## Which pressure gives the wanted density for TaSbO5 (Cmcm)

To find the pressure that gives TaSbO5 (Cmcm) a density of 5.25 g/cm³ (within 0.02 g/cm³), I ran UPET with PET-MAD-S 1.6 at several settings. Keep in mind that the settings are limited to 0, 1.5, 3, 4.5 and 6 GPa.

I began with a run at 0 GPa. It came out at 5.02 g/cm³.

The value is too low. From physics, pressure raises the density. So the next run uses 3 GPa. The result is 5.18 g/cm³.

A linear estimate from the last two runs puts the target near 4.3 GPa. I used 4.5 GPa, the closest setting available. The result was 5.30 g/cm³.

The search ends without a match. The target of 5.25 g/cm³ lies between the results for 3 GPa and 4.5 GPa, which are neighbouring settings. Both miss the tolerance. 4.5 GPa comes closest, with 5.30 g/cm³. A line between the two points gives about 3.9 GPa.